Among 10 crystals of space group Cm, the task is to find one with a formation energy of −2.240 eV/atom, within 0.070 eV/atom. The formation energy is calculated with MACE-MPA-0 in MACE, one candidate at a time.

Earlier calculations give the mean nearest-neighbour distance of each candidate, as listed below.

| candidate | mean nearest-neighbour distance (Å) |
|---|---|
| NbVN2 | 2.11 |
| Ga3InSbAs3 | 2.53 |
| Li3AlGaInO6 | 2.01 |
| MgZnCd2O4 | 2.05 |
| AlGa2InAsP3 | 2.41 |
| NbW2Si5Ge | 2.63 |
| Si7Sn | 2.40 |
| Al5Ga3As7P | 2.45 |
| FeCo3Ni6Ru2 | 2.50 |
| Ir4SiGe3 | 2.48 |

For crystals of space group Cm, earlier results indicate that the formation energy is mostly higher where the mean nearest-neighbour distance is larger. The choice of candidates follows this trend.

The search begins with MgZnCd2O4. Its formation energy is −1.635 eV/atom.

This is too high, so the next candidate has a smaller mean nearest-neighbour distance: Li3AlGaInO6, whose mean nearest-neighbour distance is 2.01 Å. It gives −2.232 eV/atom.

The result lies within the tolerance, which makes this the crystal the search set out to find.